The question now is at which shear strain between [11-20] and [0001] the mean nearest-neighbour distance of LaTaPb2O6 (R-3) reaches 2.173 Å, to within 0.001 Å. I answer it with PBE calculations in Quantum ESPRESSO. I can only run the calculation at 0, +1.2, +2.4 and +3.6 %, so I will restrict the search to these settings.

To start, I take +3.6 % and get 2.164 Å.

My first run used a setting at one end of the range, and the value came out too low. That leaves settings on one side only, so I try +2.4 % next, which gives 2.167 Å.

Drawing a straight line through the last two results, I expect the target near 0.0 %. I take the closest available setting, 0 %, and get 2.173 Å.

The result lies within the tolerance of the target, so I am done after three runs.